I want the biaxial strain in the (010) plane at which the in-plane stress of InAgSn (Cm) reaches -0.68 GPa, within 0.10 GPa. I calculate it with PBE in GPAW 26.7.0. I can only run the calculation at -2, -1, +1 and +2 %.

First run, at +1 %: 0.52 GPa. Current result: too high. Because more stretching needs more tensile stress, the next setting is -1 %. It gives -0.69 GPa. That meets the target of -0.68 GPa, and I end the search.